A density of 8.988 g/cm³, within 0.010 g/cm³, was sought for Ni3Cu5 (P2/m) by varying the biaxial strain in the (010) plane. All runs were performed with PBE in VASP. Calculations can be performed only at the following settings: -1.5, -0.75, 0, +0.75 and +1.5 %.

Initially, a value of 8.917 g/cm³ was obtained at 0 %. Because stretching a crystal usually lowers its density, a value that is too low indicates on which side the next setting should lie. Accordingly, -0.75 % was tried, with a result of 8.985 g/cm³. As this falls within the tolerance, no further settings were examined.